The task is to find one of 12 crystals of three elements whose transverse speed of sound is 2.557 km/s, within 0.100 km/s. The transverse speed of sound is obtained from calculations with LDA in CP2K 2026.2, made for a single candidate at a time. Previous calculations have already established the mean nearest-neighbour distance of the candidates, and these values are listed here.

| candidate | structure | mean nearest-neighbour distance (Å) |
|---|---|---|
| GaBN2 | R3m | 1.640 |
| SnSiO4 | F-43m | 1.647 |
| Al3AsP2 | I-4m2 | 2.371 |
| AlGa2Sb3 | I-4m2 | 2.627 |
| InAlN2 | R-3m | 2.126 |
| Sn2TeS | R-3m | 2.935 |
| Al4As3P | Amm2 | 2.398 |
| AlNiCu | P3m1 | 2.427 |
| GaAlSb2 | Pmn2_1 | 2.626 |
| Si3SnC2 | P321 | 1.896 |
| Ge5SnC6 | P31m | 1.964 |
| Cd2TeSe | R3m | 2.660 |

Earlier results for crystals of three elements show that those with a larger mean nearest-neighbour distance mostly have a lower transverse speed of sound. This guides the choice among the candidates. The first candidate is Al4As3P, whose transverse speed of sound comes out as 3.573 km/s. The value is above the target, and the next candidate is therefore Cd2TeSe, whose mean nearest-neighbour distance of 2.660 Å is larger. Its result is 1.617 km/s. A straight line through the last two results puts the target at a mean nearest-neighbour distance of about 2.534 Å. Of the candidates left, GaAlSb2 comes nearest, with 2.626 Å, and it gives 2.553 km/s. This meets the target 2.557 km/s within the tolerance, and the search among the crystals concludes after three runs.